We search for the share of Y replaced by Ga that sets the band gap of Y2O3 (R-3c) to 4.0 eV within 0.1 eV. Each run uses PBEsol in VASP. We used structures relaxed previously with PBE. Calculations are available only at 0, 25, 50, 75 and 100 %.

The first run, at 50 %, gives 3.3 eV.

The result lies below the target. A second run at 25 % is needed to find the direction. It yields 4.0 eV.

With this result inside the tolerance, the search stops.